This search looks among 11 crystals of space group I-4 for one whose effective hole mass is 0.39 mₑ within 0.01 mₑ, calculating candidates one by one with PBEsol in GPAW.

The candidates and their minimum direct gaps, known from earlier calculations, are listed below.

```
candidate   minimum direct gap (eV)
AlCuSn2P4                      0.65
NaLiGa2Te4                     1.63
ZnAg2SnS4                      0.37
AlInCu2Te4                     0.56
Si9C                           1.00
Si4SnC5                        2.05
CuAgHgSiS4                     0.40
AlPO4                          5.74
LiAl2AgTe4                     1.78
BeCdSi2As4                     1.15
Al2HgTe4                       1.22
```

For crystals of space group I-4, earlier results indicate that the effective hole mass is mostly larger where the minimum direct gap is larger, and the search made use of this.

1. The search starts with Si9C, for which the effective hole mass is 0.35 mₑ.
2. Since the result lies below the target, we turn to a crystal with a larger minimum direct gap, namely BeCdSi2As4 (1.15 eV), which yields 0.19 mₑ.
3. With BeCdSi2As4, the result moves away from the target despite the rule of thumb, so the minimum direct gap is not the only factor. The search goes on. Since the result lies below the target, we turn to a crystal with a larger minimum direct gap, namely Al2HgTe4 (1.22 eV), which yields 0.24 mₑ.
4. To raise the result, we choose a crystal with a larger minimum direct gap, NaLiGa2Te4 at 1.63 eV, which gives 0.39 mₑ.

That places it within the tolerance, and the search concludes after four runs.